Si3Ge8Sn3 (Cm): mean nearest-neighbour distance against share of Sn replaced by Pb

The task is to determine the share of Sn replaced by Pb that brings the mean nearest-neighbour distance of Si3Ge8Sn3 (Cm) to 2.5092 Å, allowing a deviation of 0.0010 Å. Each run is a PBE calculation in GPAW. Consider only 0, 33.3, 66.7 and 100 %, since runs at any other setting are not possible here.

A first calculation at 33.3 % gives 2.5036 Å. Too low. To learn which way to move, a second run follows at 66.7 %, giving 2.5090 Å. The value is accepted. In total, two runs were made.